Calculations with PBE, carried out in Quantum ESPRESSO, were used to determine the biaxial strain in the (001) plane at which the in-plane stress of Ti6CN5 (C2/m) equals 7.877 GPa within 2.000 GPa. Results exist for the settings -3, -1.5, +1.5 and +3 % only. Intermediate settings were not computed.

The search begins at -1.5 %, where the result is -9.521 GPa. As more stretching needs more tensile stress, and the value obtained so far was too low, the search continued with +1.5 %. The result was 8.245 GPa. As the result falls within the tolerance, the search is complete.